**The ionisation energy of films with (110) faces: looking for a match**

Among 10 films with (110) faces, the search is for a crystal with an ionisation energy of 4.95 eV, allowing 0.07 eV. Each candidate's ionisation energy is computed in turn with HSE06 in VASP. Before these calculations, the structures were relaxed with a different method, PBE.

Previous calculations have established the band gap of all the candidates, which are summarised in the table below.

```json
[
  {"candidate": "SiS2(110)", "crystal structure": "I-42d", "film": "13.4 Å", "band gap (eV)": 3.52},
  {"candidate": "Al3PN2(110)", "crystal structure": "Cmc2_1", "film": "5.0 Å", "band gap (eV)": 2.87},
  {"candidate": "YSc2InN4(110)", "crystal structure": "–", "film": "10 Å, In at the surface", "band gap (eV)": 1.01},
  {"candidate": "AlP(110)", "crystal structure": "zinc blende", "film": "11.7 Å", "band gap (eV)": 2.00},
  {"candidate": "SiC(110)", "crystal structure": "zinc blende", "film": "13.9 Å, H-capped", "band gap (eV)": 2.60},
  {"candidate": "InSb(110)", "crystal structure": "zinc blende", "film": "7.0 Å", "band gap (eV)": 0.86},
  {"candidate": "BP(110)", "crystal structure": "zinc blende", "film": "9.6 Å", "band gap (eV)": 1.31},
  {"candidate": "KCl(110)", "crystal structure": "rock salt", "film": "20.3 Å", "band gap (eV)": 5.56},
  {"candidate": "CsI(110)", "crystal structure": "CsCl type", "film": "16.5 Å", "band gap (eV)": 4.28},
  {"candidate": "HfSiO4(110)", "crystal structure": "F-43m", "film": "11.7 Å", "band gap (eV)": 1.89}
]
```

The choice of candidates is guided by a trend seen in earlier results for films with (110) faces, in which a larger band gap is mostly accompanied by a higher ionisation energy.

1. Beginning with HfSiO4(110), the ionisation energy is found to be 6.37 eV.
2. Since the value is too high, the next candidate should have a smaller band gap. InSb(110), with 0.86 eV, gives 4.97 eV.

The result identifies this crystal as the one sought, which concludes the search.